## Searching among crystals that contain selenium for a target density

The aim is to find which of 10 crystals that contain selenium has a density of 5.186 g/cm³ within 0.200 g/cm³. Calculations with PBE in VASP 6.6.1 treat the candidates one after the other. All candidates come with a known mean atomic mass, given in the following table.

<table>
<tr><th>candidate</th><th>structure</th><th>mean atomic mass (u)</th></tr>
<tr><td>ZrHfSe3</td><td>R-3</td><td>101.33</td></tr>
<tr><td>SnSe3</td><td>Fm-3m</td><td>88.91</td></tr>
<tr><td>K6SiSe</td><td>Fm-3m</td><td>42.71</td></tr>
<tr><td>InSe2</td><td>rutile</td><td>90.92</td></tr>
<tr><td>MnBi4Se7</td><td>C2/m</td><td>120.30</td></tr>
<tr><td>Ca2SiSe6</td><td>Immm</td><td>64.67</td></tr>
<tr><td>PtSe</td><td>WC type</td><td>137.03</td></tr>
<tr><td>ScIn2Se2</td><td>R-3m</td><td>86.51</td></tr>
<tr><td>Cd4SeS3</td><td>P4/mmm</td><td>78.10</td></tr>
<tr><td>Be4Se</td><td>P-43m</td><td>23.00</td></tr>
</table>

In earlier results for crystals that contain selenium, crystals with a higher mean atomic mass mostly show a higher density. The search relies on this trend.

We start with Ca2SiSe6 and obtain a density of 3.347 g/cm³. Since the result is too low, the next candidate has a higher mean atomic mass. ScIn2Se2 (86.51 u) gives 5.178 g/cm³. With this result inside the tolerance, the search identifies this crystal and concludes after two runs.